Worked example: which of the crystals of space group F-43m has the wanted formation energy

Our target is a formation energy of -0.791 eV/atom, with a tolerance of 0.100 eV/atom. The candidates are 11 crystals of space group F-43m. We compute their formation energies one by one with BLYP in SIESTA 5.4.2.

The mean atomic mass of each candidate is already known. It is listed below.

```
candidate  mean atomic mass (u)
CsRbSiF6                  40.05
TiSiO4                    23.32
TiAlNiCu                  49.27
ZnIn4CuO8                 51.16
ZnIn4CdO8                 54.65
MgZrInIr                 105.64
MgZrAlIr                  83.68
MgZnIn4O8                 48.35
TiAlCuIr                  82.65
CsRbGeF6                  45.00
CsRbVF6                   42.59
```

Among crystals of space group F-43m, a higher mean atomic mass mostly goes with a higher formation energy. This is known from earlier results. It helps us choose the next candidate.

1. The first candidate is MgZnIn4O8. Its formation energy comes out as -1.757 eV/atom.
2. Too low. Next comes TiAlCuIr, with a higher mean atomic mass of 82.65 u. It yields -0.724 eV/atom.

The result agrees with the target -0.791 eV/atom within the tolerance. The search ends with this crystal after two runs.